This section looks at the lattice parameter c of ScNiO3 (P4mm). We look for the pressure where it equals 4.04 Å, within 0.01 Å. All runs use PBEsol in SIESTA 5.4.2. The runs are limited to 0, 1.5, 3, 4.5 and 6 GPa.

The first result, at 3 GPa, is 4.01 Å. The value so far is too low. We know that pressure usually shortens the lattice parameters. So the next run used 0 GPa. It gave 4.07 Å.

A straight line through the last two runs reaches the target at about 1.5 GPa. The nearest setting we can use is 1.5 GPa. It gives 4.04 Å. This is within the tolerance, and the search is finished.

Here are all the runs, from first to last.

| pressure (GPa) | c (Å) |
|---|---|
| 3 | 4.01 |
| 0 | 4.07 |
| 1.5 | 4.04 |